Identifying a crystal with a specified band gap among crystals that contain iodine

The task is to identify, among 11 crystals that contain iodine, one with a band gap of 1.387 eV within 0.050 eV. Calculations with LDA in FLEUR MaX-R8.1 are carried out for one candidate at a time. Before the present calculations, r2SCAN+D3(BJ) had been used to relax the crystal structures. The table below gives the known mean atomic mass for every candidate.

| candidate | mean atomic mass (u) |
|---|---|
| BiTeI (P6_3mc) | 154.49 |
| Bi2Se2ICl (Pmn2_1) | 123.04 |
| BiSeI (Pnma) | 138.28 |
| SeI2 (rutile) | 110.92 |
| BiI (C2/m) | 167.94 |
| CuI (P3m1) | 95.22 |
| HgI (CsCl type) | 163.75 |
| CuI (P4/nmm) | 95.22 |
| MgZnI4 (P2/m) | 99.55 |
| Bi2S2ICl (Pmn2_1) | 107.40 |
| AsI3 (R-3) | 113.91 |

For crystals that contain iodine, a higher mean atomic mass has mostly been accompanied by a smaller band gap in earlier results. This relation is used to direct the search.

1. The search started from BiTeI, for which the calculated band gap is 1.115 eV.
2. The result lies below the target. Accordingly, Bi2Se2ICl was selected, whose mean atomic mass of 123.04 u is lower. Its calculation yielded 1.305 eV.
3. From a linear estimate through the last two points, a mean atomic mass of about 109.47 u is expected to meet the target. SeI2, with 110.92 u, lies closest, and it gave 0.772 eV.
4. Contrary to the guiding tendency, SeI2 led away from the target, which suggests that factors other than mean atomic mass play a part. Further candidates are examined below. Because the result is too low, a candidate with a lower mean atomic mass followed, namely CuI (P4/nmm) with 95.22 u. The calculated value is 1.381 eV.

The result matches the target of 1.387 eV, so this is the crystal that was looked for.